The question addressed is at which strain along [0001] under uniaxial stress the uniaxial stress of Co2NiSi6 (P-3m1) reaches −6.6 GPa, within 0.6 GPa. This is answered by PBE calculations in GPAW. For this question, results can be obtained at -2.4, -1.2, +1.2 and +2.4 % only.

A first run was made at +2.4 %, giving 6.6 GPa. With the value so far being too high, the search is moved towards +1.2 %, because more stretching needs more tensile stress. This run gives 3.4 GPa. Drawing a straight line through the last two results gives about −2.6 % for the target. At −2.4 %, the nearest setting available, −6.3 GPa was found. With −6.3 GPa at −2.4 %, the target is reached within the tolerance after three runs.